For NbN (NiAs type), the density should reach 8.569 g/cm³, within 0.006 g/cm³. The strain along [1-100] under uniaxial stress needed is found with PBEsol in the unnamed plane-wave code. The choice is limited to -1.5, -0.75, 0, +0.75 and +1.5 %, since runs are possible only there.

At 0 %, the first run gives 8.505 g/cm³. So far the result is too low, and stretching a crystal usually lowers its density. The search therefore continues with −1.5 %, giving 8.569 g/cm³. The result is within the tolerance, and no further run is needed.